## Searching crystals of space group I4/mmm that contain selenium for a target maximum zone-centre phonon frequency without LO shift

Which of 9 crystals of space group I4/mmm that contain selenium has a maximum zone-centre phonon frequency without LO shift of 164 cm⁻¹, within 10 cm⁻¹? We calculate the maximum zone-centre phonon frequency without LO shift one candidate at a time with r2SCAN in VASP 6.6.1. We start from the volume per atom of each candidate, which earlier calculations provide. These values appear in the table below.

| candidate | volume per atom (Å³) |
|---|---|
| P2SeO2 | 12.645 |
| K6SeS2 | 35.151 |
| As2SeO2 | 14.245 |
| BaAg2Se2 | 25.039 |
| Sn3Te2Se | 30.702 |
| Pb3Te2Se | 33.153 |
| Ag2Se | 21.754 |
| Sb2SeO2 | 16.863 |
| Bi2SeO2 | 18.663 |

For crystals of space group I4/mmm that contain selenium, earlier results link a larger volume per atom to a lower maximum zone-centre phonon frequency without LO shift in most cases, and we pick candidates accordingly. The first candidate is Sb2SeO2, and its maximum zone-centre phonon frequency without LO shift comes out as 426 cm⁻¹. Too high, so we pick Sn3Te2Se, with a larger volume per atom of 30.702 Å³, and get 102 cm⁻¹. We need a higher result, so we take BaAg2Se2, with a smaller volume per atom of 25.039 Å³. The calculation gives 166 cm⁻¹. We reach the target with BaAg2Se2 at 166 cm⁻¹, after three runs in all.